## Finding the pressure at which K2ZrMoO6 (P4/mmm) reaches a target mean nearest-neighbour distance

Here is how I found the pressure at which K2ZrMoO6 (P4/mmm) has a mean nearest-neighbour distance of 2.118 Å, to within 0.002 Å. All runs were done with PET-OMat-S in UPET 0.3.1. Runs are possible only at 0, 2, 4, 6 and 8 GPa, so that is the set of settings to choose from.

To begin with I tried 2 GPa, which gave 2.141 Å.

Since the value was too high and pressure usually brings the atoms closer together, the sensible next step was 4 GPa. It gave 2.132 Å.

The last two runs, joined by a straight line, point to about 7.1 GPa. I ran the nearest setting available, 8 GPa, which came out at 2.117 Å.

Since this lies within the tolerance, the search was complete after three runs.